**Finding the pressure that gives SiGeN2F2 (Cmmm) a desired minimum direct gap**

Using Quantum ESPRESSO with LDA, we looked for the pressure at which SiGeN2F2 (Cmmm) attains a minimum direct gap of 1.55 eV, accepting results within 0.02 eV. We used structures that had previously been relaxed with PBE+D3(BJ). Runs are available at 0, 1.5, 3, 4.5 and 6 GPa and at no other settings.

A first run at 0 GPa returns 1.70 eV. Because the first run was already at a limit of the range and came out too high, the remaining choices all fall on one side. 1.5 GPa was next in line and produced 1.54 eV. This is close enough to 1.55 eV to satisfy the tolerance, and the search stops at this point.